Screening films with (110) faces for a chosen ionisation energy

Among 11 films with (110) faces, we look for an ionisation energy of 4.31 eV within 0.20 eV. Candidates are run one after another, with HSE06 in VASP. The structures were relaxed beforehand with PBEsol.

The table lists the band gap of each candidate from earlier calculations.

```
candidate        crystal structure                    film  band gap (eV)
SiGeO4(110)                 I4_1md                   6.5 Å           4.83
ThSiO4(110)                      –  13 Å, O at the surface           5.92
AlP(110)               zinc blende                   3.9 Å           3.04
Sc2Si2O7(110)                 C2/m                  15.2 Å           6.13
GaAs(110)              zinc blende                   8.0 Å           1.67
La2YCu3O6(110)                C2/m                  10.8 Å           3.61
CdS(110)               zinc blende                   8.3 Å           2.74
SiGe(110)              zinc blende         3.9 Å, H-capped           2.92
Na2Mg2SbAs(110)               Pmma                   4.5 Å           1.58
PbSnS2(110)                 P4/mmm                   8.8 Å           0.58
AlAs(110)              zinc blende                   6.0 Å           0.85
```

Earlier results for films with (110) faces show that a larger band gap mostly goes with a higher ionisation energy. This guides the choice.

1. We start with PbSnS2(110), which gives 3.89 eV.
2. That falls short. A larger band gap should help, so we take Na2Mg2SbAs(110) with 1.58 eV. It yields 4.06 eV.
3. A line through the last two points suggests a band gap of roughly 3.05 eV. Among those left, AlP(110) is closest at 3.04 eV and gives 6.55 eV.
4. The linear estimate is a band gap of about 1.73 eV. The closest remaining candidate is GaAs(110), at 1.67 eV, which gives 5.36 eV.

The search ends without a match. The results so far and the search rule point to a band gap between 1.58 eV and 1.67 eV. No untried candidate lies in that range. The closest result was for Na2Mg2SbAs(110), at 4.06 eV.